The question was which of 12 crystals of space group C2/m comes to a formation energy of -1.36 eV/atom, within 0.06 eV/atom. I calculated the formation energy one candidate at a time with PBE in Quantum ESPRESSO 7.5. The table below lists the mean nearest-neighbour distance of each candidate, taken from earlier calculations.

```
candidate  mean nearest-neighbour distance (Å)
Zr2Ti3N5                                2.1435
W2Mo                                    2.7473
Ni3Sn4                                  2.6108
MoP2                                    2.3988
Co3NiCu2                                2.4823
ZrTi                                    2.9879
Ta2Se5                                  2.4351
Ti2Nb5                                  2.8172
Ge3SnO8                                 1.9152
Bi4AsBrO4                               2.4531
YSc2Al3N6                               2.0754
GaBiO3                                  2.0485
```

The choice was guided by earlier results for crystals of space group C2/m, where those with a larger mean nearest-neighbour distance mostly also have a higher formation energy.

1. My first choice was Ta2Se5, and its formation energy turned out to be -0.43 eV/atom.
2. To bring the value down, the next candidate needed a smaller mean nearest-neighbour distance, so I took Ge3SnO8 (1.9152 Å), which gave -1.55 eV/atom.
3. The last two results, joined by a straight line, point to a mean nearest-neighbour distance of about 2.0034 Å. Among the remaining crystals GaBiO3 is closest, with 2.0485 Å, and it gave -1.33 eV/atom.

This time the result was -1.33 eV/atom for GaBiO3, close enough to -1.36 eV/atom, and three runs had been enough.